### Finding a crystal with a given formation energy among crystals of space group Pmm2

Among 11 crystals of space group Pmm2, we look for a formation energy of −0.499 eV/atom within 0.030 eV/atom. Candidates are run one after another with PBE in VASP 6.6.1. Each candidate's mean atomic mass is known beforehand and given below.

```
candidate	mean atomic mass (u)
Cu5Ag7Sn3Sb	97
ZrHf2TiN4	69
Zn3In	78
In5PdSn2	115
ZrTa2WSi4	94
Li3Al2Pd3	49
TaWMo2As2P2	96
ZrHfTi3W3Si8	74
Be2Cd2TeSe3	76
Ag3Ir	129
Er4Mn3Sn8	119
```

For crystals of space group Pmm2, earlier results mostly pair a higher mean atomic mass with a higher formation energy. Candidates are picked with this in mind.

The first candidate is In5PdSn2, with a formation energy of −0.029 eV/atom. Too high. Moving to a lower mean atomic mass, we try TaWMo2As2P2 (96 u) and get −0.429 eV/atom. A straight line through the last two results puts the target at a mean atomic mass of about 93 u. Of the candidates left, ZrTa2WSi4 comes nearest with 94 u, and it gives −0.244 eV/atom. Contrary to the rule of thumb, ZrTa2WSi4 moved further from the target. Mean atomic mass alone does not decide the outcome, and we carry on. With the result too high, we turn to Zn3In, which has a lower mean atomic mass (78 u). Result: 0.109 eV/atom. With Zn3In, the value moved away from the target despite the rule of thumb. Since mean atomic mass does not settle it alone, the search continues. With the result too high, we turn to Li3Al2Pd3, which has a lower mean atomic mass (49 u). Result: −0.512 eV/atom. That matches the target of −0.499 eV/atom, and the search among crystals stops here.